Using the unnamed code with PBE+D3(BJ), I determine at which strain along [100] under uniaxial stress the transverse strain of TiS3 (P2_1/m) is 0.209 %, to within 0.020 %. My calculations are restricted to the settings -2.4, -1.2, +1.2 and +2.4 %, so I cannot evaluate any value in between.

Run 1 is at +2.4 %. It gives -0.256 %. The last run left the value too low. Given that a crystal that is stretched in one direction usually shrinks across it, the next setting should be -1.2 %. With it I get 0.114 %. Drawing a straight line through the last two runs puts the target at roughly -2.1 %. I take -2.4 %, the nearest available, and get 0.219 %. The result lies within the tolerance. I end the search after three runs.